Aim: among 15 films that contain oxygen, find one with a work function of 3.371 eV, within 0.100 eV. Candidates are calculated one by one with PBEsol in VASP 6.6.1. Earlier calculations give the mean nearest-neighbour distance of each candidate, as listed below.

```
candidate       crystal structure                     film  mean nearest-neighbour distance (Å)
Ca2CuO3(001)                    –  12 Å, Ca at the surface                                2.054
NbWO4(010)                   Cmmm                   10.6 Å                                1.959
CoNiO2(11-20)                R-3m                    8.3 Å                                1.805
Na3S2O4(010)                    –    8 Å, S at the surface                                1.759
SrMg2CO(11-20)               P3m1                    7.5 Å                                2.150
RuPbO4(100)               P-42_1m                    7.1 Å                                1.908
TiIrO4(010)                  Cmmm                   12.9 Å                                1.938
MgZnCdO3(100)              P2_1/m                   11.0 Å                                2.088
RuO2(100)                P4_2/mnm                    8.9 Å                                1.911
Ce2BiO2(101)               I4/mmm                    3.8 Å                                2.383
NbVO4(100)                P-42_1m                    9.4 Å                                1.897
CrO2(001)                P4_2/mnm                    7.2 Å                                1.776
TaVO4(100)                   Cmmm                    9.8 Å                                1.916
TaWO4(100)                   Cmmm                    7.0 Å                                1.958
LiFeO2(001)              I4_1/amd                    6.1 Å                                1.994
```

In earlier results for films that contain oxygen, the work function was mostly smaller where the mean nearest-neighbour distance was larger. This rule, limited to films that contain oxygen, informs the selection.

The first candidate is RuPbO4(100), with a work function of 5.322 eV. That is too high, so next comes a crystal with a larger mean nearest-neighbour distance: SrMg2CO(11-20), at 2.150 Å. It gives 2.938 eV. Linear estimate from the last two results: a mean nearest-neighbour distance of about 2.106 Å. The closest remaining candidate is MgZnCdO3(100), at 2.088 Å. It gives 5.021 eV. The search ended without a match. The results so far and the rule guiding the search put the mean nearest-neighbour distance of the wanted crystal between 2.088 Å and 2.150 Å. No untried candidate falls in that range. The closest result was that of SrMg2CO(11-20), at 2.938 eV.